Among 12 crystals of four elements, we seek one with a minimum direct gap of 3.182 eV to within 0.100 eV, calculating the minimum direct gap with r2SCAN in GPAW 26.7.0 for one candidate at a time. Structural relaxation was carried out beforehand at the PBEsol level.

The mean atomic mass, already known for every candidate, is listed below.

```
candidate   structure  mean atomic mass (u)
Al4In2As5P         Cm                 61.93
Ba2TiSnO6        Amm2                 53.72
ScAlCu2O4       P-3m1                 32.88
BaSn2PbS4        C2/m                 88.77
MgCdSeS          Pmm2                 61.94
SrLaGaO4         I4mm                 51.46
CaHfO2F2          R3m                 48.09
Ba2InSbSe5     Cmc2_1                100.68
SiGe2SnO8          C2                 35.00
Cs2TaNbO6      P4/mmm                 63.57
AlGa2As2P        Imm2                 57.87
K3LiCr2O8       P-3m1                 25.44
```

Among crystals of four elements, previous calculations show that a higher mean atomic mass generally accompanies a smaller minimum direct gap. The selection is informed by this correlation. For the first candidate, ScAlCu2O4, the calculated minimum direct gap is 2.463 eV. The result is below the target, so K3LiCr2O8, with a lower mean atomic mass of 25.44 u, is calculated next and gives 3.174 eV. The result agrees with 3.182 eV within the tolerance, so this crystal is the one sought.